**Screening crystals that contain germanium for a target value of the minimum direct gap**

Among 12 crystals that contain germanium, one is sought whose minimum direct gap equals 0.858 eV within 0.100 eV. The candidates are calculated one after the other with G0W0@PBEsol in VASP. All calculations use crystal structures that had previously been relaxed with r2SCAN. The candidates are listed below together with their known mean atomic mass.

```
candidate             mean atomic mass (u)
Mg2Ge (antifluorite)                  40.4
SiGe (zinc blende)                    50.4
SiGe (C2/c)                           50.4
CdGe2SnO7 (C2)                        44.4
SiGe (Ama2)                           50.4
HfSi3Ge2N8 (Cc)                       37.1
GeC (P3m1)                            42.3
Si11Ge (Cm)                           31.8
ZrSi3Ge2N8 (Cc)                       30.9
HfGeSn2O8 (Cmm2)                      51.4
Si3GeO8 (C2/m)                        23.7
SiGe3 (P-6m2)                         61.5
```

The choice is guided by earlier results for crystals that contain germanium: where the mean atomic mass is higher, the minimum direct gap mostly takes a smaller value.

1. Starting with Mg2Ge, the calculated minimum direct gap is 1.768 eV.
2. Since the value is too high, a candidate with a higher mean atomic mass is chosen, namely CdGe2SnO7 (44.4 u). The calculation gives 3.884 eV.
3. For CdGe2SnO7, the result moved in the wrong direction, which shows that the mean atomic mass is not the sole guide. The search is continued. To lower the result, the search moves to a higher mean atomic mass: SiGe3, with 61.5 u, gives 0.805 eV.

The search is thus complete: this crystal meets the requirement within the tolerance.